# Finding the share of Al replaced by B that gives AlGaAsN (P3m1) a chosen mean nearest-neighbour distance

The question is which share of Al replaced by B gives AlGaAsN (P3m1) a mean nearest-neighbour distance of 1.85 Å, with a tolerance of 0.01 Å. Runs with PBEsol in Quantum ESPRESSO 7.5 settle it. The setting must come from the list 0, 25, 50, 75 and 100 %, as these are the only values at which a run is possible.

We start the search at 25 %, which gives 1.96 Å. The value exceeds the target, and one point alone gives no direction. We therefore run at 50 % and find 1.89 Å. A straight line through the two latest runs meets the target near 64 %. The closest setting on offer is 75 %. It returns 1.85 Å. Here the result reaches the target of 1.85 Å within the tolerance, and the search ends.